Finding a target minimum direct gap among crystals that contain germanium

Among 10 crystals that contain germanium, one with a minimum direct gap of 0.796 eV, within 0.100 eV, is sought. Calculations use r2SCAN in VASP, for one candidate at a time. The crystal structures had been relaxed with PBEsol before these calculations.

The mean atomic mass of each candidate is already known. The table lists it.

| candidate | structure | mean atomic mass (u) |
|---|---|---|
| Zr3Ge3N8 | R3 | 43 |
| MgZnGe2O6 | Cm | 33 |
| MgAl2GeN4 | I-4 | 26 |
| HfTiSiGeO8 | Imm2 | 38 |
| HfSiGeSnO8 | Imm2 | 44 |
| Ru4Si3Ge | R3 | 70 |
| Si5Ge3 | Amm2 | 45 |
| Zr2SiGeO8 | Pmmm | 34 |
| NbGe2SbO6 | Amm2 | 46 |
| Li2MgGeO4 | C2/m | 22 |

Earlier results for crystals that contain germanium show that those with a higher mean atomic mass mostly have a smaller minimum direct gap. This guides the choice of candidate.

The search begins with HfTiSiGeO8, which gives a minimum direct gap of 1.952 eV.

The result is too high. We turn to a higher mean atomic mass and choose Si5Ge3 (45 u). It yields 0.764 eV.

With 0.764 eV, Si5Ge3 meets the target. The search ends after two runs.